We are given 10 crystals of two elements and need one with a mean nearest-neighbour distance of 2.592 Å, to within 0.008 Å. Candidates are calculated one by one using EAM in LAMMPS.

The mean atomic mass of each candidate is already known and listed below.

| candidate | mean atomic mass (u) |
|---|---|
| Ni5Pd (P-3m1) | 66.65 |
| Cu2Pt (Immm) | 107.39 |
| Ni3Au (Imm2) | 93.26 |
| CoCu8 (I4/mmm) | 63.03 |
| Cu5W (P6_322) | 83.60 |
| PdPt (P4/mmm) | 150.75 |
| Ni3Pd2 (R-3m) | 77.78 |
| AgAu (P4/mmm) | 152.42 |
| Fe2Pt3 (R-3m) | 139.39 |
| Ag5Pt3 (Pm) | 140.57 |

Among crystals of two elements, earlier results show that the mean nearest-neighbour distance is mostly larger where the mean atomic mass is higher. This rule guides the search.

1. A first calculation on Ni5Pd returns 2.509 Å.
2. Too low, then. Next is Ni3Au, whose mean atomic mass of 93.26 u is higher, and it yields 2.561 Å.
3. Next, a linear estimate gives a mean atomic mass of about 109.12 u, and Cu2Pt, with 107.39 u, is the closest candidate left. It gives 2.547 Å.
4. The value for Cu2Pt went the wrong way, which shows that mean atomic mass alone does not decide the outcome. We go on. To bring the value up, the next candidate has a higher mean atomic mass: Fe2Pt3 (139.39 u). It returns 2.588 Å.

This is the crystal we were looking for, so the search ends.